Here is how I searched the 9 crystals of space group R3 for one with an effective hole mass of 1.53 mₑ, to within 0.10 mₑ. Each effective hole mass was calculated separately with LDA in Quantum ESPRESSO. Before these calculations, the structures were relaxed with PBEsol.

Earlier calculations give the band gap for every candidate, and I have collected these in the following table.

\begin{tabular}{lr}
\hline
candidate & band gap (eV) \\
\hline
AlInGeSnO6 & 1.33 \\
AlIn2N3 & 0.63 \\
Al2GeSnO6 & 1.40 \\
Al3InO6 & 3.61 \\
MgTi2GeO6 & 1.55 \\
TiPbBi2O6 & 2.03 \\
InFe3O6 & 0.33 \\
Sc2AlN3 & 1.27 \\
WSn3Pb3O12 & 2.20 \\
\hline
\end{tabular}

The choice was guided by earlier results for crystals of space group R3, where those with a larger band gap mostly also have a larger effective hole mass.

1. The search began with AlIn2N3, at 0.31 mₑ.
2. That is too low, so next I took a crystal with a larger band gap: AlInGeSnO6, whose band gap is 1.33 eV. It gave 1.53 mₑ.

This is therefore the crystal the search was meant to find, reached after two runs.